**Screening crystals of three elements for a target maximum zone-centre phonon frequency without LO shift**

This search covers 13 crystals of three elements. The aim is a maximum zone-centre phonon frequency without LO shift of 310 cm⁻¹, with a tolerance of 20 cm⁻¹, and the maximum zone-centre phonon frequency without LO shift is computed with MACE-MPA-0 in MACE for one candidate at a time. For each candidate we already know the mean atomic mass, as shown below.

```
candidate  structure  mean atomic mass (u)
TiMnFe4        P-6m2                 54.36
LiAsO2          R-3m                 28.46
LiInO         P4_222                 45.92
Zn2BeSe3        Immm                 62.78
Zr3Sn3N8        Imm2                 52.99
TaVMo           P3m1                109.28
AlCo2Rh         R-3m                 61.94
Re3MoO12       Im-3m                 52.91
TiCu2O4       spinel                 34.14
CuAu5Sn6        C2/m                146.72
Zr5Bi3As    P6_3/mcm                128.66
LaScO3          C2/c                 46.37
NbCrN2          P3m1                 43.23
```

Within crystals of three elements, earlier results link a higher mean atomic mass to a lower maximum zone-centre phonon frequency without LO shift in most cases. This relation shapes the choice of candidates. We started with TiCu2O4, which gives 661 cm⁻¹. Too high. We therefore moved to a higher mean atomic mass and took TaVMo, with 109.28 u. It yields 229 cm⁻¹. The result is below the target, which points to a crystal with a lower mean atomic mass. Next is Zn2BeSe3 (62.78 u), giving 245 cm⁻¹. The target lies higher, so we went to a crystal with a lower mean atomic mass: Re3MoO12, at 52.91 u, which gives 849 cm⁻¹. A straight line through the last two results puts the target at a mean atomic mass of about 61.72 u. Of the remaining candidates, AlCo2Rh (61.94 u) comes nearest, and it gives 305 cm⁻¹. This crystal is the one we were looking for, so the search stops here.